Screening crystals of space group Cmmm by transverse speed of sound

Out of 12 crystals of space group Cmmm, we look for one with a transverse speed of sound of 2.2 km/s, within 0.1 km/s, and compute the transverse speed of sound one candidate at a time with PET-OMat-S in UPET. We start with what we have, the mean atomic mass of every candidate:

```
candidate,mean atomic mass (u)
MgCdF4,35.5
In3Ni2Cu,87.6
CoNiCu2,61.2
TaNb,136.9
Fe7Co,56.2
AlInFe4B4,40.8
Ta2VO6,56.5
YIn3N4,61.2
CrCu5,61.6
Ta2NiO6,57.4
Al6Co2Cu3Rh,47.8
Fe7Ni,56.2
```

Among crystals of space group Cmmm, a higher mean atomic mass mostly goes with a lower transverse speed of sound, judging by earlier results. That guides our choice here.

We begin with Ta2VO6 and get 3.3 km/s.

That is too high, so we pick a crystal with a higher mean atomic mass: In3Ni2Cu, at 87.6 u, which gives 2.2 km/s.

This crystal fits 2.2 km/s, and the search ends here after two runs.